### Biaxial strain in the (001) plane as a control parameter for the strain normal to the plane of Pb6Te5O (C2/m)

At which biaxial strain in the (001) plane does the strain normal to the plane of Pb6Te5O (C2/m) reach 1.3 %, within 0.2 %? This section answers the question with PET-OMat-S calculations in UPET. Calculations are available only at -2.4, -1.2, +1.2 and +2.4 %.

A first calculation at -1.2 % yields 0.7 %. It is known that a crystal that is stretched in a plane usually gets thinner across it. Given a result that is too low, the search continued with -2.4 %, which gave 1.6 %. The search ends without a suitable setting. The target 1.3 % lies between the results for the neighbouring settings -2.4 % and -1.2 %, but neither falls within the tolerance. The closest is -2.4 %, with 1.6 %, and a straight line between the two results reaches the target at about -2.0 %.